Which of 10 crystals that contain niobium has a density of 5.3 g/cm³, within 0.3 g/cm³? We calculated the density with r2SCAN in the unnamed code, one candidate at a time.

The known values of the mean atomic mass for the candidates are given in the following table.

\begin{tabular}{lr}
\hline
candidate & mean atomic mass (u) \\
\hline
NbPd3 (I4/mmm) & 103 \\
LaNbSiGeO8 (I-4m2) & 38 \\
Nb2W (P-3m1) & 123 \\
TiNbB4 (P6/mmm) & 31 \\
ScNbPb2O6 (Amm2) & 65 \\
TaNbMoC2 (R3m) & 79 \\
Nb3Ag (Cu3Au type) & 97 \\
NbW2 (CdI2 type) & 154 \\
NbWMo2 (P4/mmm) & 117 \\
Hf2Ti5NbSi8 (Pmm2) & 57 \\
\hline
\end{tabular}

For crystals that contain niobium, earlier results indicate that the density is mostly higher where the mean atomic mass is higher. The search made use of this relation.

1. For TaNbMoC2, the first candidate, the calculation yields 10.6 g/cm³.
2. To lower the result, we selected a crystal with a lower mean atomic mass: LaNbSiGeO8, at 38 u. Its calculation yields 5.2 g/cm³.

This crystal thus satisfies the target of 5.3 g/cm³ within the tolerance and is the one sought.